# Setting the strain normal to the plane of GeSnSe2 (R-3m) through the biaxial strain in the (11-20) plane

We want to know at which biaxial strain in the (11-20) plane the strain normal to the plane of GeSnSe2 (R-3m) comes to 0.97 %, give or take 0.20 %. The calculations were done with PET-OMat-S in UPET 0.3.1. Keep in mind that we can run it at -3, -1.5, +1.5 and +3 %, and at no other setting.

At +1.5 %, the first calculation gave −1.07 %.
The value so far is too low. Since a crystal that is stretched in a plane usually gets thinner across it, the next setting belongs on the side that corrects this, so I tried −3 %, which gives 2.29 %.
The linear estimate from the two latest runs is about −1.2 %. At −1.5 %, the nearest setting available, the result was 1.08 %.
This result is close enough to 0.97 %, so no further runs are needed. The search took three runs in total.